Using SIESTA 5.4.2 with WC, we calculate the elastic constant C12 of 13 elemental crystals, one at a time, looking for a value of 114 GPa within 8 GPa.

The table below lists the mean nearest-neighbour distance of every candidate, taken from earlier calculations.

```
candidate  structure  mean nearest-neighbour distance (Å)
C           P6_3/mmc                                1.548
Na               bcc                                3.617
Sn           diamond                                2.845
Fe               fcc                                2.418
Sn            I4/mmm                                3.302
As             Pm-3m                                2.730
Pt               fcc                                2.776
Ag               bcc                                2.806
In            I4/mmm                                3.301
Ti               fcc                                2.871
Ta               bcc                                2.844
W                bcc                                2.739
Na            I4/mmm                                3.616
```

Among elemental crystals, a larger mean nearest-neighbour distance has mostly gone with a lower elastic constant C12 in earlier results. This helps us decide which candidate to try.

The first candidate is Pt, whose elastic constant C12 comes out at 252 GPa. Since the value is too high, we try Na (I4/mmm), whose mean nearest-neighbour distance is larger at 3.616 Å. The result is 9 GPa. A straight line through the last two results puts the target at a mean nearest-neighbour distance of about 3.253 Å. Of the remaining candidates, In comes nearest (3.301 Å), and it gives 43 GPa. This is too low, so the next candidate should have a smaller mean nearest-neighbour distance: Ag, with 2.806 Å. It gives 123 GPa. From a straight line through the two most recent results, we need a mean nearest-neighbour distance of about 2.862 Å. Ti, with 2.871 Å, is the closest of the remaining candidates and gives 112 GPa. This is the crystal we were looking for, so the search stops here.